Tuning the transverse strain of Au5Sn (R32) by strain along [11-20] under uniaxial stress

Exercise: at which strain along [11-20] under uniaxial stress does the transverse strain of Au5Sn (R32) reach -0.635 %, within 0.090 %? Calculations with MACE-MPA-0 in MACE answer this. The available settings are limited to -2, -1, +1 and +2 %.

Start at +2 %: the result is -0.915 %. With the value too low and given that a crystal that is stretched in one direction usually shrinks across it, the search moves to +1 %. Result: -0.475 %. The target -0.635 % falls between the results for the adjacent settings +1 % and +2 %, and neither lies within the tolerance. The closest result is -0.475 %, for +1 %. A linear estimate gives about +1.4 %.